## Finding the strain along [1-100] under uniaxial stress that gives BN (wurtzite) its desired volume per atom

Calculations with GFN1-xTB, performed in tblite 0.8.0, are used to locate the strain along [1-100] under uniaxial stress at which BN (wurtzite) has a volume per atom of 5.952 Å³, within 0.007 Å³. Calculations are available only at the following settings: -1, 0, +1 and +2 %.

At 0 %, the starting point, the calculation returns 5.907 Å³.

It is well established that stretching a crystal usually gives it more volume. As the current result was too low, the setting +1 % was the sensible next choice, and it returned 5.952 Å³.

With this result inside the tolerance, the search is complete after two runs.